## Finding the share of Se replaced by I that gives Sb2Se3 (sheet) a chosen gap between filled and empty levels

The task is to find the share of Se replaced by I at which the gap between filled and empty levels of Sb2Se3 (sheet) reaches 0.15 eV, within 0.02 eV. We answer this with WC calculations in SIESTA. The relaxation of the structures was carried out with LDA, before the calculations reported here. Runs are limited to 0, 5.56, 8.33 and 16.67 %, and no other setting can be chosen.

At 8.33 %, the first calculation gives 0.09 eV.

The value is too low. With only one run we cannot tell the direction, so we try 5.56 % next and get 0.18 eV.

No available setting meets the tolerance. The neighbouring settings 5.56 % and 8.33 % bracket the target of 0.15 eV, yet both miss it. Of these, 5.56 % comes closest with 0.18 eV. Interpolating linearly between their results puts the target at about 6.5 %.